Crystals that contain hafnium: locating a target formation energy

Problem: find one of 13 crystals that contain hafnium with a formation energy of -2.93 eV/atom, allowing 0.10 eV/atom. Calculations use SevenNet-0 in SevenNet 0.13.0, one candidate at a time.

The candidates and their known mean atomic masses:

```
candidate,structure,mean atomic mass (u)
SrHfAl2O6,I-42m,41.6
KLaHf2O6,Pmm2,63.1
Hf3Pd2Si3,Cmcm,104.1
Hf2Ti2NbC5,Imm2,60.6
HfCdO3,C2/m,67.8
HfNbCo2Si2,Pmc2_1,74.2
Hf3VC4,Pm-3m,79.3
Hf3Ge3N8,Cc,61.8
ZrHfNbN3,Imm2,67.4
BaHfAl2O6,I-42m,46.6
Sr3ZrHf2O9,P4/mmm,57.0
HfNbCr2Mo4,P4/mmm,94.9
HfSn3O8,Cmmm,55.2
```

In earlier results for crystals that contain hafnium, crystals with a higher mean atomic mass mostly have a higher formation energy. This rule, which applies to crystals that contain hafnium, directs the search.

For Hf2Ti2NbC5, the first candidate, the calculation gives -0.86 eV/atom. The result exceeds the target. We therefore choose SrHfAl2O6, whose mean atomic mass is lower (41.6 u), and obtain -3.06 eV/atom. A straight line through the last two results puts the target at a mean atomic mass of about 42.7 u. Of the remaining candidates, BaHfAl2O6 comes nearest (46.6 u). It gives -2.94 eV/atom. The condition is satisfied, and the search is complete after three runs.